Screening crystals that contain iron for a target volume per atom

Among 10 crystals that contain iron, a crystal is sought whose volume per atom lies within 0.300 Å³ of 12.865 Å³. The volume per atom is obtained candidate by candidate from PET-OMat-S calculations in UPET.

The table below gives the known mean atomic mass for every candidate.

| candidate | mean atomic mass (u) |
|---|---|
| FeCo2Pt (P-6m2) | 92.2 |
| FeCu3 (Cu3Au type) | 61.6 |
| DyFePd4 (P-6m2) | 107.3 |
| Fe2SiO4 (spinel) | 29.1 |
| FeNi2Pt (R3m) | 92.1 |
| La4MnFe3Si4 (I-42m) | 74.2 |
| ScTaFeCo (P4mm) | 85.2 |
| FeCoPd2 (P2/m) | 81.9 |
| FeTe2 (Pnnm) | 103.7 |
| BaSrFeBiO6 (F-43m) | 58.6 |

Within crystals that contain iron, earlier results suggest that the volume per atom is mostly larger where the mean atomic mass is higher. The candidates are chosen with this in mind. The first candidate is FeTe2, whose volume per atom comes out as 21.265 Å³. Since the value exceeds the target, the next candidate was chosen with a lower mean atomic mass. This is BaSrFeBiO6, at 58.6 u, and the result was 14.333 Å³. Because the result is too high, a candidate with a lower mean atomic mass followed, namely Fe2SiO4 with 29.1 u. The calculated value is 10.300 Å³. The search has concluded without a match. On the basis of the results so far and the rule that guided the search, the wanted crystal should have a mean atomic mass between 29.1 u and 58.6 u, but none of the untried candidates falls in that interval. The closest result was that of BaSrFeBiO6, at 14.333 Å³.